At which pressure does the lattice parameter c of Mn2CoNi (Pmmm) reach 4.790 Å, within 0.006 Å? We answer this with PET-OMat-S calculations in UPET. Runs can be performed at 0, 4, 8 and 12 GPa, but not at any intermediate setting.

Our first run is at 0 GPa and gives 4.907 Å. So far the value is too high. We know that pressure usually shortens the lattice parameters, so the search continues with 8 GPa and obtains 4.828 Å. Fitting a straight line to the last two runs gives about 11.8 GPa. Running at 12 GPa, the nearest setting, yields 4.793 Å. This matches the target of 4.790 Å within the tolerance, so the search ends.

The runs are gathered in the table that follows, in the order they were performed.

| pressure (GPa) | c (Å) |
|---|---|
| 0 | 4.907 |
| 8 | 4.828 |
| 12 | 4.793 |